**A target minimum direct gap among crystals of space group C2/c**

The task is to find, among 8 crystals of space group C2/c, a crystal with a minimum direct gap of 10.41 eV, to within 0.20 eV. Each candidate is calculated separately with r2SCAN+D3(BJ)-ATM in the unnamed code.

Below, the candidates are listed with their known mean atomic mass.

```
candidate  mean atomic mass (u)
Ta2O5                      63.1
NaMgGaO3                   27.5
CF4                        17.6
LaBiO4                     68.6
Ta2Se5                    108.1
YNbO4                      41.0
NaMgBO3                    17.7
Ta2S5                      74.6
```

Among crystals of space group C2/c, a higher mean atomic mass has mostly gone with a smaller minimum direct gap in earlier results. The search uses this to choose candidates. The search begins with Ta2S5, which gives 0.71 eV. The value is too low. CF4, with a lower mean atomic mass of 17.6 u, comes next and gives 10.52 eV. With this result the target of 10.41 eV is met, and the search among the crystals is complete.